At which pressure does the lattice parameter c of AlAuTeSe (Pmm2) reach 5.301 Å? We allow a tolerance of 0.030 Å and find the answer with r2SCAN+D3(BJ) calculations in VASP. It helps to know from the start that runs are possible only at 0, 2, 4, 6 and 8 GPa and at no setting in between.

As a starting point we choose 0 GPa, and the calculation gives 5.934 Å. The value so far is too high. We know that pressure usually shortens the lattice parameters, so the next setting should lie on the side this points to. We try 4 GPa, which gives 5.524 Å. A straight line through the last two runs reaches the target at about 6.2 GPa. The nearest setting available is 6 GPa, and it gives 5.411 Å. If we draw a straight line through the last two results, it meets the target at roughly 7.9 GPa. We take the closest available setting, 8 GPa, and get 5.322 Å. This is close enough to the target of 5.301 Å, so the search ends after four runs.